Which of the crystals of space group Cc has the minimum optical phonon frequency we need

To find a crystal with a minimum optical phonon frequency of 141 cm⁻¹ (within 3 cm⁻¹) among 11 crystals of space group Cc, I ran PBEsol calculations in GPAW 26.7.0, one candidate after another. For each candidate, the mean nearest-neighbour distance is known from earlier work, and I've listed it below.

```
candidate  mean nearest-neighbour distance (Å)
BaPCl                                    2.556
Ga2S3                                    2.268
PtGeO3                                   1.919
AlInO3                                   1.834
TiSiN2O                                  1.717
Si3GeC2                                  1.981
HfGeN2O                                  1.838
GaCuTeSe                                 2.446
BaSeS                                    2.581
GaInS3                                   2.305
Ge2PNO                                   1.914
```

Within crystals of space group Cc, earlier results point to a lower minimum optical phonon frequency for those with a larger mean nearest-neighbour distance in most cases, so I used that as a guide.

First up was BaPCl, at 59 cm⁻¹. With the result too low, I turned to TiSiN2O, which has a smaller mean nearest-neighbour distance (1.717 Å), and obtained 143 cm⁻¹. So this is the crystal in question, and the search ended after two runs.